## Finding the share of Sb replaced by P that gives YSb (rock salt) a chosen lattice parameter c

Target: a lattice parameter c of 5.6634 Å for YSb (rock salt), within 0.0300 Å. The setting to vary is the share of Sb replaced by P. All runs use MACE-MPA-0 in MACE. The search is limited to 0, 33.3, 66.7 and 100 %. Runs cannot be made at any other setting.

The first run is at 33.3 %. It gives 6.0612 Å.

That is too high. The direction is not yet known. A second run goes at 100 %. It gives 5.6693 Å. The result meets the target of 5.6634 Å within the tolerance. The search stops after two runs.